Screening of crystals that contain bismuth by formation energy

This section describes a search among 9 crystals that contain bismuth for a formation energy of -1.72 eV/atom, with a tolerance of 0.09 eV/atom. Calculations are performed with RPBE in SIESTA 5.4.2, one candidate at a time. For each candidate, the volume per atom obtained in earlier calculations is shown below.

```
candidate                  volume per atom (Å³)
Pd3BiSbSe2 (C2/m)                        22.760
Ba2AgAuBi2 (P-6m2)                       35.419
LaFeBiO (P4/nmm)                         22.666
KHf2BiO6 (Amm2)                          14.848
La2AlBiO6 (P-6m2)                        16.723
Na3Li3Bi2 (P3m1)                         27.947
LiZrHfBiO6 (I-4)                         13.716
Pb2BiAsS6 (C2/m)                         26.333
BaBiO3 (cubic perovskite)                18.013
```

In earlier results for crystals that contain bismuth, the formation energy is mostly higher when the volume per atom is larger. The selection of candidates is based on this.

The calculation of La2AlBiO6 is carried out first and gives -2.55 eV/atom. This result is below the target, so a crystal with a larger volume per atom is taken next: Pd3BiSbSe2, whose volume per atom is 22.760 Å³. It gives -0.35 eV/atom. Drawing a straight line through the last two points, the target should sit near a volume per atom of 19.001 Å³. BaBiO3 is nearest among those left, with 18.013 Å³, and comes out at -1.74 eV/atom. This crystal is therefore accepted as the one looked for, and the search is concluded.